Goal: find the biaxial strain in the (0001) plane at which the minimum direct gap of SnS2 (CdI2 type) equals 1.492 eV to within 0.020 eV. Method: LDA calculations in CP2K 2026.2. Only the following settings can be used in a run: -1.5, -1, -0.5 and 0 %.

We start at 0 %. The result is 1.343 eV. The result of the first run, made at the edge of the range of settings, was below the target. This leaves settings on one side only. Of these, -0.5 % is run next, with the result 1.486 eV. This lies within the tolerance around the target, and the search is complete after two runs.